The search concerns 14 films with (110) faces, and the goal is an electron affinity of 1.099 eV, within 0.100 eV. With PBE+D3(BJ) in Quantum ESPRESSO, the candidates are calculated one at a time. Before these calculations, all structures were relaxed with PBEsol.

As a starting point, the band gap of each candidate is taken from earlier calculations and shown in the table.

```json
[
  {"candidate": "ZnSe2(110)", "crystal structure": "Pa-3", "film": "8.8 Å", "band gap (eV)": 0.9},
  {"candidate": "CsI(110)", "crystal structure": "rock salt", "film": "10.8 Å", "band gap (eV)": 3.6},
  {"candidate": "BAs(110)", "crystal structure": "zinc blende", "film": "16.9 Å", "band gap (eV)": 0.3},
  {"candidate": "SrCaSbI(110)", "crystal structure": "P4/mmm", "film": "9.9 Å", "band gap (eV)": 0.5},
  {"candidate": "CdTe(110)", "crystal structure": "zinc blende", "film": "11.4 Å", "band gap (eV)": 1.4},
  {"candidate": "BaS(110)", "crystal structure": "rock salt", "film": "6.7 Å", "band gap (eV)": 1.2},
  {"candidate": "InSb(110)", "crystal structure": "zinc blende", "film": "13.9 Å", "band gap (eV)": 0.6},
  {"candidate": "CdSe(110)", "crystal structure": "zinc blende", "film": "10.7 Å", "band gap (eV)": 1.3},
  {"candidate": "RbCl(110)", "crystal structure": "CsCl type", "film": "13.7 Å", "band gap (eV)": 4.3},
  {"candidate": "AgCl(110)", "crystal structure": "–", "film": "10 Å, Ag at the surface", "band gap (eV)": 0.9},
  {"candidate": "AlCuSe2(110)", "crystal structure": "I-42d", "film": "7.9 Å", "band gap (eV)": 1.4},
  {"candidate": "GaN(110)", "crystal structure": "zinc blende", "film": "11.1 Å", "band gap (eV)": 1.6},
  {"candidate": "RbH(110)", "crystal structure": "rock salt", "film": "12.6 Å", "band gap (eV)": 2.3},
  {"candidate": "In2SbAs(110)", "crystal structure": "–", "film": "9 Å, Sb at the surface", "band gap (eV)": 0.6}
]
```

Within films with (110) faces, earlier results show the electron affinity mostly falling as the band gap rises, so that a larger band gap points to a smaller electron affinity. This guides the selection. The search starts with CdSe(110). Its electron affinity is 4.349 eV. Being too high, the value points to a larger band gap. Accordingly, RbCl(110) (4.3 eV) is calculated next, giving 1.137 eV. This crystal is the one sought, and the search ends after two runs.